The task is to find the pressure that brings the maximum zone-centre phonon frequency without LO shift of Pt2Si (I4/mmm) to 325.70 cm⁻¹, within 1.00 cm⁻¹. Each run is a calculation with RPBE in VASP. Runs are possible at 0, 1.5, 3 and 6 GPa, and at no other setting.

A first calculation at 0 GPa yields 313.90 cm⁻¹.
The value from the first run is too low. That run used the outermost setting, so nothing lies further in that direction. We therefore turn to 3 GPa, and obtain 325.73 cm⁻¹.
This is within the tolerance. No further run is needed.
By interpolation, the setting for exactly 325.70 cm⁻¹ is about 2.99 GPa.